The task is to determine the biaxial strain in the (001) plane that brings the volume per atom of TaW7 (C2/m) to 16.27 Å³, allowing a deviation of 0.02 Å³. Each run is a GFN1-xTB calculation in tblite 0.8.0. Consider only -2.25, -1.5, -0.75 and 0 %, since runs at any other setting are not possible here.

At 0 %, the calculation yields 16.69 Å³. The value so far is too high. Since stretching a crystal usually gives it more volume, the next setting is −0.75 %. It gives 16.54 Å³. The line through the two most recent results meets the target at roughly −2.10 %. Rounded to an available setting, this is −2.25 %, giving 16.27 Å³. This lies within the tolerance, and the search ends.